Calculations at the PET-OMat-S level in UPET 0.3.1 are used here to find, one by one, which of 13 crystals of space group R3m has a longitudinal speed of sound of 3.52 km/s, within 0.20 km/s.

Listed here is mean nearest-neighbour distance for the candidates, as found in earlier calculations.

```
candidate   mean nearest-neighbour distance (Å)
B5SbAs3P                                  2.066
Cd5Te4Se                                  2.811
Si4Ge7Sn3                                 2.485
Zr2Hf3CN4                                 2.275
Ta2Nb3V2C7                                2.183
ZnCdO2                                    2.049
Zn2NiAuGe2                                2.454
AlBP2                                     2.087
HfWMoC2                                   2.162
AlInAs2                                   2.528
HfAlSiC                                   2.316
AlIn4Sb5                                  2.816
TaSi4C5                                   1.922
```

For crystals of space group R3m, earlier results indicate that longitudinal speed of sound mostly falls where mean nearest-neighbour distance is larger. The search uses this to pick candidates.

Starting with Ta2Nb3V2C7, the calculation gives 7.59 km/s. Since the result is too high, AlIn4Sb5 is chosen next for its larger mean nearest-neighbour distance of 2.816 Å, and it gives 3.54 km/s. This crystal is the one that was looked for, and the search ends here.